The question is which of 11 crystals that contain oxygen has a maximum zone-centre phonon frequency without LO shift of 695.42 cm⁻¹, within 10.00 cm⁻¹. The maximum zone-centre phonon frequency without LO shift is calculated with PET-OMat-S in UPET, one candidate at a time. Previous calculations have already provided the mean nearest-neighbour distance of all candidates, as shown here:

| candidate | structure | mean nearest-neighbour distance (Å) |
|---|---|---|
| Ta3GeS4O | P-6m2 | 2.340 |
| NiCuSn2O6 | R3 | 2.065 |
| ScAlFe2O6 | R3 | 1.961 |
| Sr3Mn2O8 | R-3m | 1.886 |
| MnGa4FeO8 | F-43m | 2.033 |
| RbYMo2O6 | P4/mmm | 2.167 |
| Ba2TiMnO6 | P4/mmm | 2.164 |
| MnSO4 | Cmcm | 1.595 |
| NbMoO5 | I4mm | 1.901 |
| Cr2TlBiO6 | Pmm2 | 1.990 |
| Al2FeBiO6 | R3 | 1.958 |

Earlier results for crystals that contain oxygen show that those with a larger mean nearest-neighbour distance mostly have a lower maximum zone-centre phonon frequency without LO shift. That is a useful guide when choosing the next candidate. The first candidate is Cr2TlBiO6, and its maximum zone-centre phonon frequency without LO shift comes out at 617.64 cm⁻¹. The result is below the target, so I moved to a crystal with a smaller mean nearest-neighbour distance, namely NbMoO5 (1.901 Å). That gives 908.76 cm⁻¹. A linear estimate from the last two results suggests a mean nearest-neighbour distance of about 1.966 Å. Among those left, ScAlFe2O6 is closest with 1.961 Å. Its result is 647.79 cm⁻¹. Fitting a straight line to the last two results gives a mean nearest-neighbour distance of about 1.950 Å. The remaining candidate closest to that is Al2FeBiO6 (1.958 Å), and it comes out at 691.03 cm⁻¹. So this crystal is the one, found after four runs.